We want to find the biaxial strain in the (0001) plane at which the in-plane stress of Al4C3 (R-3m) reaches 1.836 GPa, within 0.400 GPa. We answer this with calculations using MACE-MPA-0 in MACE. The runs are limited to -1, -0.5, +0.5 and +1 %.

At −0.5 %, the first run gives −2.053 GPa. It is known that more stretching needs more tensile stress. The current value is too low, so the next setting was +0.5 %. This run gave 1.897 GPa. So the target of 1.836 GPa is met within the tolerance. It took two runs.